A value of the biaxial strain in the (0001) plane is looked for at which the density of TiSi6C7 (R3m) lies within 0.008 g/cm³ of 3.173 g/cm³. The calculations are done in MACE with MACE-MPA-0. Runs are restricted to a fixed set of settings, namely -1.5, -0.75, 0, +0.75 and +1.5 %.

The first run is made at 0 %, and a value of 3.252 g/cm³ is obtained. So far the result is too high. It is known that stretching a crystal usually lowers its density. Accordingly, +1.5 % is tried next, and 3.177 g/cm³ is obtained. The difference from the target, 3.173 g/cm³, is now within the tolerance, so the search can be ended.